## Search among crystals of space group P3m1 that contain nitrogen for a given minimum direct gap

Out of 12 crystals of space group P3m1 that contain nitrogen, I want one whose minimum direct gap comes to 2.28 eV within 0.10 eV. The calculations use B3LYP in VASP, and I do them for one candidate at a time. Structural relaxation was done separately, with PBE, before the calculations reported here.

Known values of the mean atomic mass for all candidates:

```json
[
  {"candidate": "YScInN3", "mean atomic mass (u)": 48},
  {"candidate": "GaIn5N6", "mean atomic mass (u)": 61},
  {"candidate": "ZnSiN2", "mean atomic mass (u)": 30},
  {"candidate": "AlGaBN3", "mean atomic mass (u)": 25},
  {"candidate": "ScAl2GaN4", "mean atomic mass (u)": 28},
  {"candidate": "ScGaBN3", "mean atomic mass (u)": 28},
  {"candidate": "GaInBN3", "mean atomic mass (u)": 40},
  {"candidate": "Y2Sc3AlN6", "mean atomic mass (u)": 35},
  {"candidate": "Al2GaInN4", "mean atomic mass (u)": 37},
  {"candidate": "YScGaN3", "mean atomic mass (u)": 41},
  {"candidate": "AlIn5N6", "mean atomic mass (u)": 57},
  {"candidate": "Sc2AlInN4", "mean atomic mass (u)": 36}
]
```

Earlier results for crystals of space group P3m1 that contain nitrogen show that those with a higher mean atomic mass mostly have a smaller minimum direct gap. This relation guides the choice among the candidates.

The first calculation, for Al2GaInN4, gives a minimum direct gap of 2.63 eV.

The value lies above the target, which points to a higher mean atomic mass. The next candidate is GaInBN3, with 40 u, and it yields 2.25 eV.

That is within tolerance of the target, so this is the crystal the search was for.